**Which share of N replaced by C brings YIn3N4 (Pm-3m) to the target lattice parameter a?**

At which share of N replaced by C does the lattice parameter a of YIn3N4 (Pm-3m) come to 4.741 Å, within 0.002 Å? We answer this with r2SCAN calculations in VASP. We can only run the calculation at 0, 6.25, 12.5 and 25 %.

The first run, at 0 %, gives 4.732 Å.

A first run at the outermost setting gave a value that was too low. The only way to go from there is toward the other end, so we tried 6.25 % next and got 4.742 Å.

With that, the result is within the tolerance and the search is done.

For reference, interpolation between the runs gives about 5.62 % for exactly 4.741 Å.